### Biaxial strain in the (001) plane and the density of Nb2AsP (Cc)

The target was a density of 7.527 g/cm³, within 0.010 g/cm³, for Nb2AsP (Cc), to be reached by choosing the biaxial strain in the (001) plane. The calculations were done with PBEsol in VASP. The settings open to the runs were limited to -1.6, -0.8, 0, +0.8 and +1.6 %.

At 0 %, the first result was 7.418 g/cm³.

The value so far was too low. Since stretching a crystal usually lowers its density, the next run used -1.6 %, which gave 7.530 g/cm³. This met the target within the tolerance. In all, two runs were made.